# Finding the thickness of a film with (100) faces that gives Nb2S5 (C2) a target band gap

The question here is at which thickness of a film with (100) faces the band gap of Nb2S5 (C2) reaches 0.940 eV, within 0.020 eV, and we answer it with PBE calculations in SIESTA 5.4.2. The settings open to us are 7.8, 11.7, 15.6 and 19.5 Å, and no runs are possible in between.

At 11.7 Å, the first calculation yields 0.672 eV. Because the result is too low and the trend is not yet known, a second calculation follows at 19.5 Å, with 0.611 eV.

That moved away from the target, so we turn around and try 7.8 Å, which yields 0.948 eV. The result is within the tolerance, which completes the search after three runs.